At which pressure does the lattice parameter a of ScVGaAs (Pmn2_1) come to 3.6125 Å, within 0.0060 Å? This was determined from PBEsol calculations in VASP. Only a fixed set of settings can be used for the runs, namely 0, 4, 8, 12 and 16 GPa.

The initial run was done at 8 GPa and yields 3.6611 Å.

The value so far is too high. Since pressure usually shortens the lattice parameters, the next run uses 12 GPa, which gives 3.6355 Å.

The linear estimate based on the last two points is about 15.6 GPa. Since 16 GPa is the nearest setting that can be used, it was run next and yields 3.6125 Å.

That lies within the tolerance, and no further runs were needed.